Goal: among 9 crystals of space group Fm-3m, find one with a minimum direct gap of 2.737 eV (tolerance 0.050 eV). Each candidate is calculated separately in ABINIT at the PBE level. From previous calculations, the formation energy of each candidate is listed below.

| candidate | formation energy (eV/atom) |
|---|---|
| Ca2SbPO6 | -1.9809 |
| Sr2SbPO6 | -2.0601 |
| Ba2SbPO6 | -2.0269 |
| K2SeBr6 | -0.9970 |
| HfTiPb2O6 | -2.3752 |
| BaCaZr2O6 | -3.1650 |
| K2SnCl6 | -1.4983 |
| SrSn2PbO6 | -1.6941 |
| BaCaHf2O6 | -3.2530 |

Earlier results for crystals of space group Fm-3m show that those with a higher formation energy mostly have a smaller minimum direct gap. This guides the choice. Starting with SrSn2PbO6, the minimum direct gap comes out at 1.017 eV. To bring the value up, BaCaHf2O6 is chosen (formation energy -3.2530 eV/atom, lower). Result: 3.677 eV. The result is above target. Next comes HfTiPb2O6, whose formation energy is higher at -2.3752 eV/atom, and it gives 2.571 eV. The result is below target. Next comes BaCaZr2O6, whose formation energy is lower at -3.1650 eV/atom, and it gives 3.233 eV. After four runs, still no crystal found. Target: 2.737 eV. Going by the results and the search rule, the formation energy of the wanted crystal should lie between -3.1650 eV/atom and -2.3752 eV/atom. None of the remaining candidates lies there. The nearest result was that of HfTiPb2O6, 2.571 eV.